Which of these 12 crystals that contain niobium has a formation energy of -1.39 eV/atom, give or take 0.06 eV/atom? We work through them one by one with PET-MAD-S 1.6 runs in UPET. The table below gives the volume per atom of each candidate, taken from earlier calculations.

| candidate | structure | volume per atom (Å³) |
|---|---|---|
| TiTa2NbC4 | C2/m | 10.905 |
| Y2Nb2SeSN4 | P3m1 | 15.295 |
| TaNb4VN6 | P-62m | 10.577 |
| Ta3NbC4 | P4/mmm | 11.151 |
| NbRh3 | Cu3Au type | 14.456 |
| NbW4 | C2/m | 16.345 |
| NbC | rock salt | 11.392 |
| NbW7 | P-4m2 | 16.425 |
| Nb5MoN6 | P-31m | 10.726 |
| NbMoSi4 | Cmmm | 13.870 |
| TiTaNb5Ru7 | Amm2 | 15.712 |
| Nb2CuAg | P4mm | 16.493 |

In earlier results for crystals that contain niobium, those with a larger volume per atom mostly showed a higher formation energy. So we lean on the volume per atom when choosing. Starting with NbW4: -0.03 eV/atom. The last result is above the target, so the search moves to a smaller volume per atom. Nb5MoN6, with 10.726 Å³, gives -1.06 eV/atom. Too high, so we chose TaNb4VN6, with a smaller volume per atom of 10.577 Å³. It gives -1.35 eV/atom. That settles it: this is the crystal we were looking for.